Target: a lattice parameter a of 5.509 Å for GaN (zinc blende), to within 0.050 Å. Variable: share of N replaced by P. Calculations: PBE, VASP. Calculations are available only at 0, 25, 62.5, 75 and 100 %.

The search begins at 25 % with a result of 4.801 Å. Below target, direction unknown. A second run at 75 % gives 5.270 Å. The target has not yet been reached in this direction. At 100 %, further on, the value is 5.506 Å. This meets the target within the tolerance. No further runs were made.